This section determines the pressure required for ZrTe (Pnma) to reach a lattice parameter b of 3.688 Å within 0.002 Å. All runs were performed in SIESTA at the LDA level. Runs can be carried out at 0, 1, 2 and 3 GPa and at no other settings.

Starting at 1 GPa gave 3.704 Å. As the result is too high and pressure usually shortens the lattice parameters, the search was moved accordingly. With 2 GPa, 3.687 Å was obtained. This lies within the tolerance, and the search was completed. An exact value of 3.688 Å would be expected at approximately 1.94 GPa, by interpolation between the runs.